Setting the density of SiGe2Sn (R3m) through the biaxial strain in the (0001) plane

At which biaxial strain in the (0001) plane does the density of SiGe2Sn (R3m) reach 4.83 g/cm³, within 0.01 g/cm³? MACE-MPA-0 calculations in MACE 0.3.16 answer this. Calculations are available only at the following settings: -0.8, 0, +0.8 and +1.6 %.

The run at +0.8 % comes first and gives 4.75 g/cm³. It is known that stretching a crystal usually lowers its density. As the value is too low, the search moves to -0.8 % and obtains 4.85 g/cm³. Between -0.8 % and +0.8 % the target is crossed, so 0 % is tried next, with a result of 4.80 g/cm³. No available setting meets the target of 4.83 g/cm³. The results for the neighbouring settings -0.8 % and 0 % bracket it, but neither lies within the tolerance. The closest is -0.8 %, with 4.85 g/cm³. A straight line between the two results reaches the target at about -0.48 %.